### Screening films with (110) faces that contain nickel for a chosen maximum atomic spin moment

Among 16 films with (110) faces that contain nickel, we look for one whose maximum atomic spin moment equals 2.838 μB to within 0.100 μB. The maximum atomic spin moment is calculated with PBE in GPAW 26.7.0, one candidate after another.

The following table summarises the density of states near the Fermi level for all candidates, as obtained in earlier calculations.

```
candidate,crystal structure,film,DOS within 0.2 eV of the Fermi level (states/eV per atom)
FeCoNi2B2(110),Fmm2,7.3 Å,0.8
CoNiCu(110),I4mm,8.8 Å,1.0
Fe2CoNiB2(110),Fmm2,3.6 Å,0.8
Fe3Co2Ni(110),P4/mmm,4.1 Å,0.7
Co2NiIr(110),Pmmm,6.3 Å,1.4
Fe4Ni3(110),C2/m,3.9 Å,1.1
Ni2AuIr(110),Pmmm,6.5 Å,1.5
CoNiSi(110),half-Heusler,5.7 Å,1.2
Fe3Ni5Ru2(110),–,"9 Å, Ru at the surface",1.1
MnNiAs(110),half-Heusler,8.0 Å,0.4
NiPd(110),P4/mmm,11.5 Å,1.7
MnFeNi(110),–,"8 Å, Fe at the surface",1.1
Ni(110),fcc,6.2 Å,1.8
MnNi2Si(110),Heusler,8.1 Å,0.6
MnAlNiPd(110),P4mm,6.3 Å,0.5
NiAu(110),P4/mmm,10.4 Å,1.4
```

Within films with (110) faces that contain nickel, earlier results show that a smaller maximum atomic spin moment is mostly found together with a higher density of states near the Fermi level, and we let this guide the choice. The first candidate is FeCoNi2B2(110), and the calculation gives a maximum atomic spin moment of 2.655 μB. Since the value is too low, the search turns to a lower density of states near the Fermi level, choosing Fe3Co2Ni(110) (0.7 states/eV per atom). It gives 2.904 μB. Since this is within the tolerance of the target, this crystal is the one we were looking for.